At what strain along [001] under uniaxial stress does the Fermi velocity of AlFeNi2 (P4/mmm) come to 3.117 ×10⁵ m/s, within 0.007 ×10⁵ m/s? To answer this, we ran calculations with PBE in FLEUR at a sequence of settings. The calculations could only be carried out at -1.5, 0, +1.5 and +3 %, so the answer has to be read from these settings.

We began at +1.5 % and obtained 3.202 ×10⁵ m/s.

That was higher than wanted, but one run could not show which way to go, so we probed at −1.5 % as well and found 3.121 ×10⁵ m/s. Since this is within the tolerance, the search was complete.